A series of PBEsol calculations in VASP was undertaken to establish the biaxial strain in the (110) plane at which the volume per atom of BaNiPdAs2 (I-4m2) lies within 0.020 Å³ of 20.560 Å³. The available settings are limited to -1, -0.5, 0, +0.5 and +1 %, and calculations at intermediate values are not possible.

The initial run was made at 0 % and produced 20.479 Å³. It is established that stretching a crystal usually gives it more volume. Given that the value so far is too low, the next setting to examine is +1 %, and its result is 20.658 Å³. A linear estimate from the last two results places the target at about +0.45 %. The run was made at +0.5 %, the closest setting available, and yielded 20.565 Å³. The result is within the tolerance, so no further runs are required.